### Screening crystals of space group P-4m2 that contain phosphorus for a given band gap

Which of 9 crystals of space group P-4m2 that contain phosphorus has a band gap of 0.817 eV, within 0.060 eV? We calculate the band gap one candidate at a time with LAK in VASP 6.6.1. The crystal structures had been relaxed with PBE before these calculations.

We start from the mean atomic mass of each candidate, already available and shown below.

| candidate | mean atomic mass (u) |
|---|---|
| AlIn5P6 | 65.58 |
| InBP2 | 46.89 |
| Zn2HgSn3P6 | 72.78 |
| GaInP2 | 61.62 |
| Hg2PbP2 | 134.07 |
| In2SbP | 95.59 |
| GaIn3As2P2 | 78.25 |
| Al2AsP | 39.96 |
| Ga4BiP3 | 72.60 |

Candidates are chosen using a trend seen in earlier results for crystals of space group P-4m2 that contain phosphorus. Those with a higher mean atomic mass mostly show a smaller band gap.

1. We begin with GaInP2, which gives 1.687 eV.
2. The result exceeds the target. We move to a higher mean atomic mass and take In2SbP (95.59 u), which yields 0.256 eV.
3. A straight line through the last two results puts the target at a mean atomic mass of about 82.27 u. Of the remaining candidates, GaIn3As2P2 comes nearest (78.25 u), and it gives 0.861 eV.

With this, the crystal that was looked for is found.